## Finding the pressure that gives CaSn2PbO6 (Pmm2) the wanted lattice parameter c

At which pressure does the lattice parameter c of CaSn2PbO6 (Pmm2) reach 4.0875 Å, within 0.0060 Å? We answer this with calculations using PBEsol in GPAW. Only the settings 0, 3, 6 and 12 GPa can be used for the runs, so we have to pick from this list.

At 0 GPa, the first calculation gives 4.1226 Å. The current result is too high. We can use what we know, namely that pressure usually shortens the lattice parameters, to pick 3 GPa as the next setting. It gives 4.0882 Å. Good, that lies within the tolerance of the target value. The search ends here.